Using PET-OMAD-S in UPET 0.3.1, we calculate the Debye temperature of 13 crystals that contain tin one by one until one reaches 304.0 K within 20.0 K.

Earlier calculations have already provided the volume per atom of every candidate:

```
candidate,structure,volume per atom (Å³)
SnS,rock salt,23.630
Ge7Sn3,R3m,26.272
Sn4S5,I4/m,23.666
Tl2SnSe3,P-1,29.295
Sc3SnB,Pm-3m,19.486
Mg2SiSnN4,Pc,12.248
SnPb3Se4,Pm-3m,27.945
GeSn2Te2Se2,C2/m,27.395
SiGe4SnPb2,I-4,27.883
HfSn3O8,Immm,12.251
Ge2SnN4,Imma,11.029
CdSnSe2,R3m,28.426
Ge2SnPbBi4Te10,P1,32.582
```

The choice is guided by earlier results for crystals that contain tin: there, a larger volume per atom mostly means a lower Debye temperature. Run 1, Tl2SnSe3: 94.2 K. The result is below the target, so the next candidate has a smaller volume per atom. Sc3SnB, at 19.486 Å³, gives 475.1 K. A straight line through the last two results puts the target at a volume per atom of about 23.892 Å³. Of the remaining candidates, Sn4S5 comes nearest (23.666 Å³) and gives 237.0 K. The last two results, joined by a straight line, point to a volume per atom near 22.490 Å³. Among those left, SnS at 23.630 Å³ is closest, and it gives 253.1 K. The search has ended without a match. The results so far and the search rule put the wanted volume per atom between 19.486 Å³ and 23.630 Å³, but no untried candidate falls in that range. The closest result came from SnS, with 253.1 K.